At what pressure would the change in volume per atom of Ti2VCu3 (P3m1) reach -5.0 %, within 0.2 %? Calculations with AM05 in SIESTA 5.4.2 were used to find out. Only a fixed set of settings was available for the simulations: 2, 4, 6 and 8 GPa.

Starting at 2 GPa, the calculation returned -1.3 %.

Since the first run, at one end of the settings, had landed too high, the remaining candidates all lay on one side of it. The calculation at 6 GPa followed and returned -3.8 %.

According to a linear estimate from the last two points, the target lay at about 7.9 GPa. The run at 8 GPa, the nearest setting, gave -4.9 %.

The value was within the tolerance of the target, which ended the search after three runs.